Target: a substitution energy of 2.55 eV, within 0.09 eV, among 12 copper-doped crystals. Candidates are computed one by one using PET-OMat-S in UPET. From earlier calculations, the candidates have the following distances to the site's neighbours:

```
candidate   crystal structure                      defect  mean distance to neighbours (Å)
MnZn                CsCl type  Cu-doped, cell of 32 atoms                             2.58
CoNi2RuSi8               P2/m  Cu-doped, cell of 24 atoms                             2.42
MgZnO2                   P3m1  Cu-doped, cell of 32 atoms                             2.01
Al3Ir                P6_3/mmc  Cu-doped, cell of 48 atoms                             2.71
MgAu                CsCl type  Cu-doped, cell of 32 atoms                             2.84
V3Pt                    Pm-3n  Cu-doped, cell of 32 atoms                             2.65
SrTiO3                 I4/mcm  Cu-doped, cell of 40 atoms                             2.00
HfCoNiSi2               I-4m2  Cu-doped, cell of 25 atoms                             2.35
ZnO                 rock salt  Cu-doped, cell of 32 atoms                             2.17
ZnAl4Ni                  I422  Cu-doped, cell of 24 atoms                             2.62
CoSi                    P2_13  Cu-doped, cell of 32 atoms                             2.56
AlFe3                   Fm-3m  Cu-doped, cell of 32 atoms                             2.48
```

Earlier results for copper-doped crystals show that those with a larger distance to the site's neighbours mostly have a lower substitution energy, which guides the choice.

For Cu-doped MnZn, the first candidate, the result is 0.26 eV. Below the target, hence Cu-doped HfCoNiSi2 next, whose distance to the site's neighbours of 2.35 Å is smaller. Result: 1.77 eV. The last two results, joined by a straight line, suggest a distance to the site's neighbours of roughly 2.23 Å. The remaining candidate nearest to it, Cu-doped ZnO at 2.17 Å, yields 1.93 eV. Since the value is too low, we pick Cu-doped MgZnO2 with its smaller distance to the site's neighbours (2.01 Å) and obtain 2.52 eV. This lies close enough to the target of 2.55 eV, which makes this crystal the answer.